Which of 12 crystals that contain tin has a band gap of 1.5 eV, within 0.1 eV? I calculated the band gap with LDA in VASP, one candidate at a time. The structures themselves come from an earlier relaxation with PBE.

Here is the mean atomic mass of each candidate, known in advance:

\begin{tabular}{lr}
\hline
candidate & mean atomic mass (u) \\
\hline
SrZnSn2O6 (P4/mmm) & 49 \\
CuAg2AuSn2 (P-3m1) & 119 \\
Ba2TiSnO6 (Fm-3m) & 54 \\
Si3SnO8 (Fmm2) & 28 \\
Cr3SnO8 (Pmmm) & 34 \\
LiSn2BiO6 (P4/mmm) & 55 \\
InAuSn2 (P-3m1) & 137 \\
Sr4Zr3SnO12 (P4/m) & 47 \\
Ga2Pd3Sn2 (Cm) & 99 \\
Ge3Sn2Te5 (C2/m) & 109 \\
SnO2 (C2/m) & 50 \\
Li2ZnSnS4 (I-42m) & 41 \\
\hline
\end{tabular}

Earlier results for crystals that contain tin show that those with a higher mean atomic mass mostly have a smaller band gap, and I used this to guide my choice.

The first candidate is Sr4Zr3SnO12, and its band gap comes out as 3.7 eV. The result is above the target, so I picked Ge3Sn2Te5, whose mean atomic mass is higher at 109 u. It gives 0.2 eV. A linear estimate points to a mean atomic mass of roughly 86 u. Among the remaining crystals, Ga2Pd3Sn2 is closest at 99 u, and its result is 0.0 eV. With Ga2Pd3Sn2, the value went the wrong way despite the rule of thumb. Clearly the mean atomic mass is not the whole story, and the search continues. Since the value is too low, I chose LiSn2BiO6, with a mean atomic mass of 55 u, which is lower. The result is 1.5 eV. That value is what I was looking for, so the search ends with this crystal.